Using PBEsol in the unnamed code, candidates from 12 bromine-doped crystals are calculated one after another to find a substitution energy of 2.2 eV, within 0.2 eV.

For each candidate, the distance to the site's neighbours is already known from earlier calculations:

```
candidate     crystal structure                      defect  mean distance to neighbours (Å)
Zn2SeS                   Pmn2_1  Br-doped, cell of 32 atoms                             2.65
PdS                      P4_2/m  Br-doped, cell of 32 atoms                             2.47
Sr2CrClO4                  Pbcm  Br-doped, cell of 32 atoms                             3.47
SrTiO3         cubic perovskite  Br-doped, cell of 40 atoms                             2.32
CdAg2SnSe2S2               Fmm2  Br-doped, cell of 32 atoms                             2.86
ZnS                         R3m  Br-doped, cell of 30 atoms                             2.63
Cu2AgPS4                 Pmn2_1  Br-doped, cell of 32 atoms                             2.60
Mg4TeS3                      Pm  Br-doped, cell of 32 atoms                             2.78
CaO                   rock salt  Br-doped, cell of 32 atoms                             2.64
Hf5Te4                     I4/m  Br-doped, cell of 27 atoms                             2.85
Ga2HgSe4                    I-4  Br-doped, cell of 35 atoms                             2.73
Cu2GeS3                    Imm2  Br-doped, cell of 30 atoms                             2.65
```

Earlier results for bromine-doped crystals show that those with a larger distance to the site's neighbours mostly have a lower substitution energy, and this guides the choice.

For Br-doped Hf5Te4, the first candidate, the substitution energy comes out as 0.6 eV. This is too low, so a crystal with a smaller distance to the site's neighbours is next: Br-doped ZnS, with 2.63 Å. It gives 2.1 eV. Here the search stops, since this crystal meets the target within the tolerance.